Here is how I looked for the strain along [010] under uniaxial stress that brings the band gap of Ge2SiN4 (Pm) to 3.066 eV, within 0.010 eV. All runs used LDA in Quantum ESPRESSO 7.5. For the setting itself, the options are limited to -1, 0, +1 and +2 %.

First I tried −1 % and got 3.193 eV. After the first result came back too high at an end of the range, the search could only go one way. 0 % was next in line and returned 3.150 eV. Drawing a straight line through the last two results puts the target near +2.0 %, so I went to the closest setting, +2 %, and got 2.955 eV. A linear estimate from the last two runs gives about +0.9 %. Running at +1 %, the nearest setting available, gave 3.059 eV. Since that falls inside the tolerance, no further runs were needed. In total it took four runs.

For reference, here are all of these runs in a table, in the order they were done.

| strain (%) | band gap (eV) |
|---|---|
| −1 | 3.193 |
| 0 | 3.150 |
| 2 | 2.955 |
| 1 | 3.059 |